Among 16 crystals of space group Cm, the goal is a band gap of 0.39 eV, within 0.07 eV. Candidates are calculated individually with HSE06@PBE using GPAW 26.7.0. Before these calculations, the structures had been relaxed with a different method, PBE+D3(BJ). Here is the mean atomic mass of every candidate, which is already available.

| candidate | mean atomic mass (u) |
|---|---|
| In4Te2SeS | 103.2 |
| AlGa2In3Se6 | 82.1 |
| Al2Ga4Tl6Se9S3 | 98.6 |
| MgCdBr2Cl2 | 61.2 |
| AlGaIn4Se3S3 | 74.1 |
| BiSbI | 152.5 |
| BiPN2Cl4 | 51.2 |
| Sb6Te6Se2S | 112.4 |
| In2TeSe | 109.1 |
| Ga5InTe5Se | 98.4 |
| In6TeSe2S3 | 89.2 |
| GaB3AsN3 | 27.4 |
| PtW2Se2S4 | 94.3 |
| Al4Te2SeS | 59.3 |
| Bi3SbTe6 | 151.4 |
| Ga4Te2SeS | 80.6 |

Earlier results show that, for crystals of space group Cm, those with a higher mean atomic mass mostly have a smaller band gap. The choice of candidates follows this.

1. Starting with Ga5InTe5Se, the calculated band gap is 1.00 eV.
2. This is too high. Going to a higher mean atomic mass leads to Sb6Te6Se2S, at 112.4 u, which gives 0.45 eV.

So this is the one, and the search ends after two runs.